## Locating a prescribed density among crystals that contain manganese

Target: a density of 13.517 g/cm³ within 0.300 g/cm³. Candidates: 12 crystals that contain manganese. Calculations: PET-OMat-S, UPET, one at a time.

Already available for all candidates is the mean atomic mass:

```
candidate                  mean atomic mass (u)
MnNi6O8 (R-3m)                               36
MnFeNi3Pt3 (Pmm2)                           109
SrMnBiAs (I4/mmm)                           107
MnFe2Ni2Pt3 (Pmmm)                          109
MnCuPb2O4 (P4/mmm)                           75
MnFeCo3Ni3 (Pmm2)                            58
MnCo2Pd (P4mm)                               70
La2MnCoO6 (R-3)                              49
Mn2Hg2N (Cmmm)                              105
Mn4Pt5 (I4/mmm)                             133
CsMnF3 (cubic perovskite)                    49
Mn2FePt (Pmmm)                               90
```

In earlier results for crystals that contain manganese, the density is mostly higher where the mean atomic mass is higher. This is used to select among the candidates.

1. For Mn2Hg2N, the first candidate, the density is 9.517 g/cm³.
2. Since the last result is too low, the next candidate has a higher mean atomic mass: Mn4Pt5, at 133 u, giving 14.606 g/cm³.
3. The result exceeds the target. Next: MnFeNi3Pt3, whose mean atomic mass is lower (109 u). Result: 13.731 g/cm³.

This meets the target of 13.517 g/cm³, so the search ends with this crystal.